We want the refractive index of Mg2GeSnP4 (I-4) at 3.079, within 0.010. Calculations with r2SCAN in the unnamed plane-wave code tell us which share of P replaced by As achieves this. The answer has to come from a fixed set of settings, because runs are possible only at 0, 25, 50 and 75 %.

We start with 50 % and obtain 3.007.

That is too low, and one run does not show which way to go, so we try 75 %. It gives 3.076.

With this value inside the tolerance, the search is complete after two runs.